The target is an elastic constant C13 of 169.2 GPa, within 5.0 GPa, and the candidates are 12 crystals of space group P-42m. Calculations with PBEsol in VASP 6.6.1 are run for one of them at a time.

The table below gives the volume per atom of the candidates, as found in earlier calculations.

<table>
<tr><th>candidate</th><th>volume per atom (Å³)</th></tr>
<tr><td>Al4SbAs2P</td><td>23.8</td></tr>
<tr><td>Li2HgI4</td><td>35.2</td></tr>
<tr><td>AlGa2InP4</td><td>21.4</td></tr>
<tr><td>In4SbAs2P</td><td>29.0</td></tr>
<tr><td>ZnIn2S4</td><td>23.4</td></tr>
<tr><td>YGa2InN4</td><td>13.8</td></tr>
<tr><td>AlGaB2N4</td><td>8.2</td></tr>
<tr><td>In4AsPN2</td><td>20.6</td></tr>
<tr><td>Al4SbAsP2</td><td>23.1</td></tr>
<tr><td>Ga4SbAs2P</td><td>23.4</td></tr>
<tr><td>AlGaB2As4</td><td>17.9</td></tr>
<tr><td>YAl2GaN4</td><td>12.4</td></tr>
</table>

We are guided by earlier results for crystals of space group P-42m, in which those with a larger volume per atom mostly show a lower elastic constant C13.

The search begins with Al4SbAsP2, whose elastic constant C13 turns out to be 54.9 GPa. We are below the target, so we move to a smaller volume per atom and take YAl2GaN4 (12.4 Å³). The result is 140.0 GPa. From a linear estimate based on the last two results, the target lies at a volume per atom of about 8.7 Å³. The nearest remaining candidate, AlGaB2N4 with 8.2 Å³, gives 174.7 GPa. Let us take stock. The results so far, read together with the guiding rule, place the wanted volume per atom between 8.2 Å³ and 12.4 Å³, with 169.2 GPa as the aim. No candidate we have not yet tried falls inside that window, so the search stops here. The nearest we came was 174.7 GPa, for AlGaB2N4.